This section finds the pressure that gives TiO2 (I4_1/amd) a mean nearest-neighbour distance of 1.9075 Å, within 0.0010 Å. All runs used PET-OMAD-S as implemented in UPET. Only 0, 2.5, 5 and 7.5 GPa are available as settings for the runs.

We started at 0 GPa. This gives 1.9264 Å.

It is known that pressure usually brings the atoms closer together. The result so far was too high, so the next setting was 2.5 GPa. This gave 1.9196 Å.

The linear estimate is 6.9 GPa. The nearest setting we can use is 7.5 GPa. It gives 1.9071 Å.

At 7.5 GPa, the value of 1.9071 Å meets the target of 1.9075 Å.